At which share of Gd replaced by Y does the lattice parameter a of Gd2CuO4 (I4/mmm) reach 3.8217 Å, within 0.0020 Å? We answer this with PBEsol calculations in the unnamed plane-wave code. Only 0, 25, 50, 75 and 100 % are available as settings for the runs.

Starting at 25 %, we obtain 3.8453 Å. The value is too high. With only one run we cannot tell the direction, so a second run at 0 % follows and gives 3.8527 Å. We move away from the target, so the next run goes the other way, to 50 %, and yields 3.8381 Å. The direction is right but the step falls short. A run at 100 % gives 3.8222 Å. That is close enough to the target of 3.8217 Å, and the search ends.